Searching among crystals of space group P-6m2 for a chosen mean nearest-neighbour distance

The task is to pick out, from 14 crystals of space group P-6m2, one that has a mean nearest-neighbour distance of 2.3387 Å within 0.0500 Å. We calculate the mean nearest-neighbour distance for a single candidate at a time with r2SCAN, run in GPAW 26.7.0.

The table below gives the mean atomic mass of each candidate, a value we already know before the search begins.

| candidate | mean atomic mass (u) |
|---|---|
| SrAg4CS | 80 |
| InAgBi2 | 160 |
| NaCdCO3F | 31 |
| Cu2AgSn | 88 |
| Ag3Au3Sn2 | 144 |
| BaAlSn | 94 |
| Cr2SbTe | 88 |
| Ti4AlGeC2 | 39 |
| ZrTiInC | 66 |
| ZrHf5N6 | 89 |
| CsCdCO3F | 46 |
| AlBC | 17 |
| Al2CuAgO4 | 36 |
| ZrTiN2 | 42 |

To choose among the candidates, we rely on earlier results for crystals of space group P-6m2. In those, a higher mean atomic mass has mostly been accompanied by a larger mean nearest-neighbour distance. A first calculation for Cr2SbTe gives 2.8004 Å. Since the result is too high, the next candidate should have a lower mean atomic mass. ZrTiN2, at 42 u, gives 2.1928 Å. From a linear estimate based on the last two results, the target lies at a mean atomic mass of about 53 u. Among those left, CsCdCO3F is nearest (46 u) and gives 1.8399 Å. For CsCdCO3F the rule of thumb fails, since the value moved away from the target. We keep in mind that the mean atomic mass is not all that counts and continue. Since the result is too low, the next candidate should have a higher mean atomic mass. SrAg4CS, at 80 u, gives 2.3735 Å. With this result we have found the crystal we were after, and no further calculations are needed. In total, the search for 2.3387 Å took four runs.